I looked for a crystal among 15 crystals of the WC type with a mean nearest-neighbour distance of 2.71 Å, within 0.02 Å, calculating the mean nearest-neighbour distance for one candidate at a time with PBEsol in the unnamed plane-wave code.

Each candidate's mean atomic mass is known in advance, as shown in the table below.

| candidate | mean atomic mass (u) |
|---|---|
| ErTa | 174.1 |
| MoSi | 62.0 |
| GaAg | 88.8 |
| AuPd | 151.7 |
| MoB | 53.4 |
| WGe | 128.2 |
| TaC | 96.5 |
| WSi | 106.0 |
| AuRu | 149.0 |
| PtIr | 193.7 |
| CoPt | 127.0 |
| WC | 97.9 |
| MoSb | 108.9 |
| PtRu | 148.1 |
| CuIr | 127.9 |

Among crystals of the WC type, a higher mean atomic mass has mostly gone with a larger mean nearest-neighbour distance in earlier results, and I chose candidates accordingly. Starting with AuPd, I obtain 2.80 Å. Since the result exceeds the target, the next candidate has a lower mean atomic mass. I took WGe (128.2 u) and obtained 2.56 Å. Drawing a straight line through the two most recent results gives a mean atomic mass of roughly 142.9 u. I therefore calculated PtRu (148.1 u), the nearest candidate left, and obtained 2.70 Å. For PtRu, I obtain 2.70 Å, which satisfies the target after three runs.